The aim is to find the share of Ti replaced by Ta at which TiSi (Cmmm) has a volume per atom of 15.9 Å³, within 0.1 Å³. Each run is a PBE calculation in VASP 6.6.1. The available settings are 0, 25, 50, 75 and 100 %, and no others can be run.

The first setting is 75 %, and it gives 15.6 Å³. The value lies below the target. Since the direction is not yet known, a second run follows at 100 %. It gives 15.8 Å³. This result is close enough to the target, so no further run is needed.